The longitudinal speed of sound of crystals that contain silicon and a search for a chosen value

In this part I wanted to find out which of 12 crystals that contain silicon has a longitudinal speed of sound of 6.389 km/s, within 0.200 km/s. I calculated the longitudinal speed of sound for one candidate at a time with SevenNet-l3i5 in SevenNet.

I started from earlier calculations of the volume per atom, which I collected for all candidates in this table:

```
candidate,structure,volume per atom (Å³)
PdRuSi2,Pmc2_1,14.42
HfTi3Si8,C222,14.64
LuRe2SiC,Cmcm,15.44
Pd4Pt2Si2Ge,Amm2,15.03
SiGe2Sn3N8,C2,13.25
CoW3Si6Ge2,C2/m,13.75
TiSiO4,Pmn2_1,9.35
YCu2SiGe,I4mm,16.41
Zr3SiC4,P-43m,15.31
SiC,wurtzite,10.50
Ta2W2Si7Ge,Imm2,14.44
Co3IrSi3Ge,R3,12.00
```

My choice was guided by a trend in earlier results for crystals that contain silicon: those with a larger volume per atom mostly have a lower longitudinal speed of sound. The first candidate I calculated was TiSiO4, and its longitudinal speed of sound came out as 9.776 km/s. Since the result was above the target, I moved to a larger volume per atom and tried SiGe2Sn3N8 (13.25 Å³), which gave 6.263 km/s. That meets the target of 6.389 km/s within the tolerance, so this is the crystal I wanted, found after two runs.